Which share of In replaced by Sc yields a Poisson's ratio of 0.283 (within 0.002) for In2O3 (R-3c)? We answer with MACE-MPA-0 calculations in MACE. Runs are possible at 0, 25, 50, 75 and 100 %, and at no other setting.

A first run at 75 % returns 0.298. This exceeds the target, and one point cannot tell the direction. A second run at 50 % gives 0.308.

Since the step went the wrong way, we go to 100 % on the other side and get 0.282. That is close enough to the target 0.283, and the search ends. It takes three runs in total. Between the runs, an interpolation places the exact value of 0.283 near 98.4 %.